The target is a lattice parameter c of 13.799 Å for LiTa2HO6 (R3), within 0.040 Å, and the setting to find is the pressure. The runs used r2SCAN in the unnamed code. The setup allows runs at 0, 5, 10 and 20 GPa and at no other settings.

The first run, at 0 GPa, gives 14.127 Å. The value so far is too high. Since pressure usually shortens the lattice parameters, the next run was 10 GPa, which gave 13.906 Å.

Since the last step helped but not enough, the next setting is 20 GPa, which gives 13.715 Å. The search ends without a setting inside the tolerance. 10 GPa and 20 GPa are neighbours, and 13.799 Å falls between their results, yet both miss it. 20 GPa comes closest with 13.715 Å. Interpolating linearly between the two gives about 15.6 GPa for 13.799 Å.